At which pressure does the band gap of Mg2AsBr (R3m) come to 0.377 eV, within 0.010 eV? Calculations with PBE in GPAW are used to answer this. Results can be obtained for 0, 2, 4, 6 and 8 GPa, and for no setting in between or beyond.

The search begins at 0 GPa, which gives 0.167 eV.
Starting from an extreme setting gave a value that is too low. That leaves settings on one side only, and the next run, with 2 GPa, gives 0.190 eV.
Moving further in the same direction to 4 GPa gives 0.256 eV.
The linear estimate from the last two runs is about 7.7 GPa. The closest setting that can be run is 8 GPa, and it gives 0.383 eV.
This run is within the tolerance. No further settings are tried.